This search looks for the strain along [1-100] under uniaxial stress that gives MoTeSe (P-6m2) a minimum direct gap of 0.62 eV, within 0.01 eV. All runs use PBE+D3(BJ) in VASP. The available settings are 0, +0.75, +1.5 and +2.25 %, and no others can be run.

The first result, at 0 %, is 0.68 eV. The first run already used the setting at one end of the range, and the result came out too high. That leaves only the settings on one side, so the next run uses +0.75 %, which gives 0.65 eV.

A linear estimate based on the last two runs lands at about +1.50 %. The run at the nearest setting, +1.5 %, gives 0.62 eV. This falls inside the tolerance, so the search is finished.

All runs mentioned so far are listed below in the order they were carried out.

| strain (%) | minimum direct gap (eV) |
|---|---|
| 0 | 0.68 |
| 0.75 | 0.65 |
| 1.5 | 0.62 |